This example searches among 12 crystals that contain aluminium. The goal is a band gap of 2.9 eV, within 0.2 eV. Each run calculates one candidate with r2SCAN in VASP 6.6.1. The crystal structures were relaxed beforehand with PBEsol.

The table lists the known mean atomic mass of each candidate.

| candidate | mean atomic mass (u) |
|---|---|
| Al3Cu2Ir (Cmmm) | 66.71 |
| ScAlIn2O6 (P-6m2) | 39.76 |
| MgAlGaO4 (Imma) | 26.43 |
| Al2InP3 (Imm2) | 43.62 |
| ScAlN2 (Pmc2_1) | 24.99 |
| Sc6AlGaC2 (P4/mmm) | 39.05 |
| Y3AlO6 (R3) | 38.97 |
| AlAgSeS (P-4) | 61.47 |
| Al2Ga4SbAs5 (Cm) | 69.10 |
| AlInSbN (Pmm2) | 69.39 |
| AlIr (CsCl type) | 109.60 |
| CdAl2O4 (Imma) | 32.91 |

To choose, we look at earlier results for crystals that contain aluminium. There, a smaller band gap mostly goes with a higher mean atomic mass. The first candidate is Al2InP3. Its band gap comes out as 1.8 eV. Too low. We move to a lower mean atomic mass and choose MgAlGaO4 (26.43 u). This gives 4.7 eV. A linear estimate from the last two results gives a mean atomic mass of about 37.10 u. Among the crystals left, Y3AlO6 is nearest, at 38.97 u. There we get 5.3 eV. The value for Y3AlO6 went away from the target. The mean atomic mass is clearly not the only factor. The search continues. We are too high. A crystal with a higher mean atomic mass should help. ScAlIn2O6 has 39.76 u and gives 2.9 eV. This is the crystal sought. We found it after four runs.